**A target formation energy among crystals of space group I4/m**

We are looking among 11 crystals of space group I4/m for one with a formation energy of -2.09 eV/atom, give or take 0.08 eV/atom. Each candidate is calculated separately with MACE-MPA-0 in MACE. Here is the mean nearest-neighbour distance of each candidate, as found in earlier calculations.

```
candidate  mean nearest-neighbour distance (Å)
Sr2GaSbO6                                 2.13
Sr2SnPbO6                                 2.20
NiIr4Si10                                 2.41
La2GePbO6                                 2.07
La2SnPbO6                                 2.18
Hf5Te4                                    2.94
Ca2ScTaO6                                 2.10
HfSnPb2O6                                 2.20
SnO2                                      2.08
BaPt4Si4                                  2.53
La2SiPbO6                                 2.00
```

Among crystals of space group I4/m, a larger mean nearest-neighbour distance has mostly gone with a higher formation energy in earlier results. That guides which candidate we try.

1. The first calculation, for La2GePbO6, gives a formation energy of -2.41 eV/atom.
2. Too low, which points to a larger mean nearest-neighbour distance. La2SnPbO6, at 2.18 Å, gives -2.36 eV/atom.
3. Below the target, so a larger mean nearest-neighbour distance is next: HfSnPb2O6 with 2.20 Å. Result: -2.14 eV/atom.

The search stops with this crystal, since it is the one we were looking for.